### Solving for biaxial strain in the (0001) plane: the volume per atom of CdS (wurtzite)

For CdS (wurtzite), we search for the biaxial strain in the (0001) plane at which the volume per atom equals 25.42 Å³ within 0.04 Å³. All runs use PBE in VASP. The set of possible settings consists of -2.4, -1.6, -0.8 and 0 % and nothing in between.

A first run at 0 % returns 26.11 Å³. The current result is too high. We use the fact that stretching a crystal usually gives it more volume and choose -1.6 % as the next setting. This run gives 25.64 Å³.

The linear estimate from the last two runs points to about -2.35 %. We run at -2.4 %, the closest available setting, and obtain 25.40 Å³. The result meets the target 25.42 Å³ within the tolerance, and we stop here after three runs.